Looking for a crystal with a chosen work function among films that contain cadmium

The question here was which of the 15 films that contain cadmium reaches a work function of 4.38 eV to within 0.03 eV. I used PBEsol in GPAW and calculated the candidates one after the other. The table below lists the mean nearest-neighbour distance of each candidate, taken from earlier calculations.

```
candidate        crystal structure                     film  mean nearest-neighbour distance (Å)
CdGeTe2(100)                     –  12 Å, Cd at the surface                                 2.87
CdNiGeSn(10-10)                  –   7 Å, Ge at the surface                                 2.49
Cd2TeSe(110)                     –   8 Å, Te at the surface                                 2.78
CaCdSi4(11-20)                   –   8 Å, Cd at the surface                                 2.62
Cd3Ni2Ag3(111)                   –   9 Å, Cd at the surface                                 2.71
CdO(110)                 rock salt                    9.9 Å                                 2.27
NaScCdHg(110)                 P4mm                    4.9 Å                                 2.93
CrCdTe2(010)                   R3m                    8.9 Å                                 2.68
Cd2NF(11-20)                  R-3m                    6.9 Å                                 2.25
CdAu(11-20)                WC type                    6.1 Å                                 2.69
Zr3Cd(111)              Cu3Au type                    5.1 Å                                 2.98
In2Cd(001)                       –   8 Å, In at the surface                                 3.17
LiCdAgSn2(001)                   –  10 Å, Cd at the surface                                 2.77
Cd3Ge2(111)                      –  13 Å, Ge at the surface                                 2.96
MnCdSeS(11-20)                 R3m                    5.7 Å                                 2.51
```

Earlier results for films that contain cadmium show that those with a larger mean nearest-neighbour distance mostly have a smaller work function. I used this to guide my choice.

1. The first candidate I calculated was Cd2NF(11-20), and its work function came out as 4.56 eV.
2. To bring the result down, I went to CdO(110), which has a larger mean nearest-neighbour distance (2.27 Å). Its result was 5.01 eV.
3. With CdO(110), the search moved away from the target instead of closer, so the mean nearest-neighbour distance is not all that counts. I still went on with the search. Because the result was too high, I looked for a larger mean nearest-neighbour distance and chose CaCdSi4(11-20) at 2.62 Å. I got 4.85 eV.
4. The value was too high. I therefore picked NaScCdHg(110), with a larger mean nearest-neighbour distance of 2.93 Å, and got 3.07 eV.
5. The straight line through the two most recent results meets the target at a mean nearest-neighbour distance of about 2.70 Å. The nearest candidate still left was Cd3Ni2Ag3(111) (2.71 Å), which gave 4.47 eV.
6. Since the result was above the target, I moved to a larger mean nearest-neighbour distance and tried LiCdAgSn2(001) (2.77 Å), which gave 4.39 eV.

That meets the target of 4.38 eV within the tolerance, so this is the crystal I wanted, found after six runs.